Searching among crystals of four elements for a given mean nearest-neighbour distance

The aim is to identify, among 10 crystals of four elements, one with a mean nearest-neighbour distance of 2.847 Å within 0.020 Å, and to this end the candidates are calculated one at a time with PET-MAD-S 1.6 in UPET. For all candidates the mean atomic mass is known in advance, as the following table shows.

| candidate | mean atomic mass (u) |
|---|---|
| Al4SbAsP2 (R3m) | 45.82 |
| Cd2SnPb2Te5 (R3m) | 139.59 |
| ScGaInN3 (I4mm) | 45.25 |
| Rb2K2Se3S3 (Cm) | 58.22 |
| HfW2SnTe8 (C2/m) | 140.47 |
| Ba3ZnP2S (P4/mmm) | 81.63 |
| ZrTaSiGe (Pmm2) | 93.22 |
| Mg3Zn3Se2S4 (P3m1) | 46.27 |
| GeBi2Te2S2 (I-4m2) | 115.70 |
| Na2AgBi3S6 (C2/m) | 81.10 |

The choice of candidates is guided by earlier results for crystals of four elements, in which the mean nearest-neighbour distance is mostly larger where the mean atomic mass is higher.

Starting with Al4SbAsP2, the calculation gives a mean nearest-neighbour distance of 2.429 Å. This falls short of the target, and the search therefore turns to a crystal with a higher mean atomic mass, namely ZrTaSiGe (93.22 u). Its result is 2.654 Å. A linear estimate based on the last two results suggests a mean atomic mass of about 133.88 u. Of the remaining crystals, Cd2SnPb2Te5 (139.59 u) lies nearest to this, and its result is 3.126 Å. Drawing a straight line through the two most recent results places the target near a mean atomic mass of 112.18 u, so GeBi2Te2S2, the closest of those left at 115.70 u, is calculated next and yields 2.837 Å. It follows that this is the crystal being looked for, found after four runs.